Goal: find which of 14 crystals of space group P-6m2 has an effective electron mass of 0.59 mₑ, within 0.02 mₑ. We calculate the effective electron mass one candidate at a time with PBE+D3(BJ) in VASP. From earlier calculations we already know the minimum direct gap for every candidate. Here they are:

| candidate | minimum direct gap (eV) |
|---|---|
| AlGa2N3 | 1.8 |
| BaCaH4 | 2.4 |
| WMoS4 | 1.5 |
| Al2TeSe | 1.2 |
| WMoTe4 | 1.0 |
| WMoSe4 | 1.3 |
| CaInH2N | 0.6 |
| WMo3Se2S6 | 0.9 |
| ZnPbTe2 | 0.6 |
| Al4Se3S | 2.1 |
| WMo3S8 | 1.6 |
| Ga4Se3S | 0.8 |
| GeSiC2 | 1.5 |
| WMoO4 | 1.3 |

Among crystals of space group P-6m2, a larger minimum direct gap mostly goes with a larger effective electron mass in earlier results. We use that to guide the choice.

WMoSe4 goes first and gives 0.49 mₑ. Below target. Next is WMo3S8, with a larger minimum direct gap (1.6 eV). Result: 0.59 mₑ. This one fits 0.59 mₑ within the tolerance, so the search ends here after two runs.